Picking one of the crystals of space group I-4m2 that contain phosphorus by its maximum zone-centre phonon frequency without LO shift

Which of 11 crystals of space group I-4m2 that contain phosphorus has a maximum zone-centre phonon frequency without LO shift of 396.28 cm⁻¹, within 6.00 cm⁻¹? We calculate the maximum zone-centre phonon frequency without LO shift with PBE in VASP, one candidate at a time. For each candidate we already know the mean atomic mass. The table lists it.

```
candidate  mean atomic mass (u)
Ga2In3P5                     64
In2TlP3                      88
In3SbP2                      88
Ga2TlP3                      73
GaIn2P3                      65
Al2TlP3                      59
Al5AsP4                      33
Al2Ga3P5                     42
Ga3Sb2P                      81
AlIn2P3                      58
AlB2PN2                      18
```

Earlier results for crystals of space group I-4m2 that contain phosphorus show that those with a higher mean atomic mass mostly have a lower maximum zone-centre phonon frequency without LO shift. We use this to guide the choice.

We start with Al2Ga3P5. The result is 447.85 cm⁻¹. This is too high, so we go to a crystal with a higher mean atomic mass. That is AlIn2P3, with 58 u. Its result is 397.14 cm⁻¹. The search is over after two runs: this crystal is the one we were looking for.